Search over strain along [001] under uniaxial stress for a target volume per atom in TiN (rock salt)

At which strain along [001] under uniaxial stress does the volume per atom of TiN (rock salt) reach 9.12 Å³, within 0.02 Å³? Calculations with PBEsol in VASP 6.6.1 answer this. Sampling is restricted to -3, -1.5, 0, +1.5 and +3 %, with nothing in between.

With −1.5 % as the starting point, the value is 9.21 Å³.

The value so far is too high. Since stretching a crystal usually gives it more volume, the next run moves to −3 %, which gives 9.12 Å³.

The target of 9.12 Å³ is met within the tolerance, and the search is complete after two runs.